This entry seeks the pressure at which Pb6SeS5 (C2/m) has a mean nearest-neighbour distance of 2.9603 Å. A deviation of 0.0030 Å is accepted. The runs use TPSS in VASP. Only the settings 0, 1, 2 and 4 GPa are available for runs.

A first calculation at 0 GPa yields 2.9757 Å. The value so far is too high. It is known that pressure usually brings the atoms closer together. The next setting is chosen on the side this points to. That setting is 1 GPa. It gives 2.9603 Å. The result matches the target of 2.9603 Å within the tolerance. The search stops after two runs.